**Finding an electron affinity match among films that contain oxygen**

Which of 9 films that contain oxygen has an electron affinity of 3.9 eV, within 0.1 eV? Candidates are calculated one by one with r2SCAN+D3(BJ) in VASP. The crystal structures used here had been relaxed with PBE. Band gap of the candidates, from earlier calculations:

\begin{tabular}{lrrr}
\hline
candidate & crystal structure & film & band gap (eV) \\
\hline
SnSiO4(100) & I-4 & 5.3 Å & 3.02 \\
Lu2O3(0001) & P-3m1 & 17.3 Å & 4.57 \\
GeO2(0001) & – & 10 Å, O at the surface & 3.85 \\
Ge5Se4O6(0001) & – & 10 Å, Se at the surface & 0.17 \\
MgO(11-20) & P6\_3/mmc & 8.8 Å & 3.60 \\
ZnO(110) & rock salt & 10.7 Å & 0.28 \\
SiO2(100) & rutile & 10.6 Å & 5.35 \\
CdSnO3(001) & Pnma & 8.3 Å & 1.08 \\
TeO2(001) & P2\_12\_12\_1 & 17.6 Å & 3.33 \\
\hline
\end{tabular}

For films that contain oxygen, a larger band gap has mostly gone with a smaller electron affinity in earlier results. That trend steers the selection.

1. Lu2O3(0001) is run first and gives 2.4 eV.
2. The result is below target, so SnSiO4(100), with a smaller band gap of 3.02 eV, is next. It gives 5.1 eV.
3. Linear estimate: band gap near 3.71 eV. MgO(11-20), at 3.60 eV, is nearest among those left and gives 1.9 eV.
4. A straight line through the last two results puts the target at a band gap of about 3.24 eV. Closest remaining: TeO2(001) (3.33 eV), giving 3.9 eV.

This crystal meets the target within tolerance. The search stops here.